# Adjusting biaxial strain in the (001) plane to reach a chosen volume per atom in Zn7HgSe4S4 (Pm)

Question: at which biaxial strain in the (001) plane does the volume per atom of Zn7HgSe4S4 (Pm) reach 21.66 Å³, within 0.05 Å³? Calculations with PET-MAD-S 1.6 in UPET 0.3.1 are used to find out. Calculations are limited to -1, 0, +1 and +2 %.

First run at 0 %: 21.92 Å³.

Stretching a crystal usually gives it more volume. With the value too high, that points to -1 % as the next setting. Result: 21.63 Å³.

This meets the target of 21.66 Å³. Search ends.

An interpolated estimate for exactly 21.66 Å³ is about -0.90 %.